Finding the biaxial strain in the (010) plane that gives Li4BrCl3 (C2/m) a chosen volume per atom

This search looks for the biaxial strain in the (010) plane that gives Li4BrCl3 (C2/m) a volume per atom of 16.2 Å³, to within 0.1 Å³. Each run is a PET-OMat-S+D3(BJ) calculation in UPET. Calculations are available only at -2.4, -1.2, 0, +1.2 and +2.4 %.

The first run, at +1.2 %, gives 17.1 Å³.
So far the value was too high. The search moved to -1.2 % because stretching a crystal usually gives it more volume. This run gave 16.5 Å³.
A straight line through the last two runs reaches the target at about -2.4 %. The nearest available setting is -2.4 %. It gives 16.2 Å³.
This is within the tolerance, and the search ended.